Among 8 crystals of space group P-3m1 that contain arsenic, one with an elastic constant C12 of 101.3 GPa, within 0.8 GPa, is wanted. Calculations with PBE in VASP treat one candidate at a time. The mean nearest-neighbour distance of each candidate has been calculated before. The table that follows reports these results.

```
candidate,mean nearest-neighbour distance (Å)
GaIn2SbAs2,2.8344
BaCd2As2,2.8943
Hf2As2S,2.6304
CaCd2As2,2.8072
CaMg2As2,2.7482
Mg3As2,2.6871
CoAuAs2,2.4894
BaMg2As2,2.8516
```

Among crystals of space group P-3m1 that contain arsenic, a larger mean nearest-neighbour distance has in earlier results mostly gone together with a lower elastic constant C12. The search draws on this tendency.

Starting with CaMg2As2, we obtain 33.1 GPa.

Too low a result points to a crystal with a smaller mean nearest-neighbour distance. The choice is CoAuAs2, with 2.4894 Å. It yields 101.5 GPa.

This meets the target of 101.3 GPa within the tolerance. The crystal sought has been found after two runs.